Which of 13 crystals that contain cadmium has a band gap of 0.724 eV, within 0.100 eV? To answer this, we calculate the band gap with SCAN in VASP, one candidate at a time. Before these calculations, the structures had been relaxed with another method, PBEsol.

For each candidate we already know the mean atomic mass, as the following table shows.

| candidate | structure | mean atomic mass (u) |
|---|---|---|
| GaCdAgPt | F-43m | 121 |
| MnCdFePb | P4mm | 108 |
| ZnCd2Hg2Te5 | Imm2 | 133 |
| CdSe2 | Pa-3 | 90 |
| MgCd4Te2Se3 | R3m | 97 |
| Cd4Se3S | P4/mmm | 90 |
| CdSnSeS | R3m | 86 |
| Cs2CdTe2O6 | R-3m | 66 |
| ZnCdGeSnO6 | R3 | 47 |
| Zn2Cd2Ge3SnO12 | R3 | 44 |
| CdO | rock salt | 64 |
| Cr2CdSe4 | spinel | 76 |
| HfCdO3 | Cm | 68 |

Earlier results for crystals that contain cadmium show that those with a higher mean atomic mass mostly have a smaller band gap, and this guides the choice of candidates.

The search starts with Zn2Cd2Ge3SnO12, which gives 2.210 eV.

This is too high, so a crystal with a higher mean atomic mass comes next: Cr2CdSe4, with 76 u. It gives 0.719 eV.

With this result the search ends: this crystal is the one that was looked for.